The maximum gap near the Fermi level of Al6SbAs4P (C222) is to reach 1.53 eV within 0.02 eV. The share of As replaced by Te needed is found by calculations with r2SCAN in VASP. The available settings are limited to 0, 6.25, 12.5 and 25 %.

Run 1 at 12.5 %: 1.33 eV. Too low. One run does not show which way to go, so a second run at 0 %: 1.52 eV. The search is complete after two runs, as this result lies within tolerance.